Using LDA (VWN) in FLEUR, the minimum direct gap is calculated for one candidate after another, in order to find which of 11 crystals of space group P-4m2 reaches 0.41 eV within 0.09 eV. The geometries used here come from a relaxation carried out beforehand with PBE.

The mean atomic mass is known for every candidate and is given in the following table.

| candidate | mean atomic mass (u) |
|---|---|
| ZnCdSe2 | 83.93 |
| ZnCdTe2 | 108.25 |
| ScTaO4 | 48.32 |
| Zn2SeS | 60.45 |
| GaAlSb2 | 85.06 |
| ZrHfO4 | 55.62 |
| LaTaO4 | 63.98 |
| CdZnS2 | 60.48 |
| GaAlP2 | 39.66 |
| AlInP2 | 50.94 |
| YTaO4 | 55.64 |

The choice is guided by earlier results for crystals of space group P-4m2: where the mean atomic mass is higher, the minimum direct gap mostly takes a smaller value.

Starting with AlInP2, the calculated minimum direct gap is 1.36 eV. The value is too high. Taking LaTaO4 next, whose mean atomic mass is 63.98 u and thus higher, gives 2.59 eV. Against the rule of thumb, the result for LaTaO4 lies further from the target. Evidently the mean atomic mass does not account for everything, and the search goes on. To lower the result, the search moves to a higher mean atomic mass: ZnCdTe2, with 108.25 u, gives 0.48 eV. As this agrees with the target value of 0.41 eV within the tolerance, this crystal is the one sought.